# A target electron affinity among films with (010) faces that contain arsenic

Goal: among 13 films with (010) faces that contain arsenic, one with an electron affinity of 3.585 eV, within 0.060 eV. The electron affinity is calculated per candidate with HSE06@PBE in GPAW 26.7.0. The crystal structures were relaxed with PBE before these calculations. Previous calculations provide the band gap of each candidate. The table lists them.

```
candidate         crystal structure                     film  band gap (eV)
Ca4AsPI2(010)                  C2/m                    8.7 Å           2.06
AlGaSbAs(010)                    Cm                   10.5 Å           1.34
As2Te2S(010)                   C2/m                    7.7 Å           1.35
AlGa2As3(010)                  Imm2                    6.1 Å           0.97
Al4GaAsP4(010)                   Cm                    7.9 Å           2.09
Al4As3P(010)                     Cm                    6.0 Å           1.01
Al2Ga2InAs5(010)                 Cm                    4.1 Å           2.40
Al2GaAs3(010)                     –  12 Å, As at the surface           1.70
Al2GaAs2P(010)                   Cm                   10.0 Å           1.58
AlIn2As2P(010)                   Cm                    4.2 Å           2.46
Al3AsP2(010)                   Imm2                   11.8 Å           1.77
Al2GaAsP2(010)                 Imm2                    5.9 Å           0.96
Al3As2P(010)                   Imm2                    6.0 Å           1.15
```

The search is guided by earlier results for films with (010) faces that contain arsenic: where the band gap is larger, the electron affinity is mostly smaller.

For Al2GaAsP2(010), the first candidate, the calculation gives 4.722 eV. The value is too high. Al3AsP2(010), with a larger band gap of 1.77 eV, comes next and gives 4.158 eV. The result exceeds the target. We pick a crystal with a larger band gap, Al4GaAsP4(010) at 2.09 eV, and obtain 3.975 eV. Since the value is above the target, the next choice is Al2Ga2InAs5(010), whose band gap is larger at 2.40 eV. The result is 3.360 eV. This search ends after four runs with no match for the target of 3.585 eV. By the search rule, the band gap of the wanted crystal should lie between 2.09 eV and 2.40 eV. No candidate left on the list has a band gap there. The best result so far was that of Al2Ga2InAs5(010), at 3.360 eV.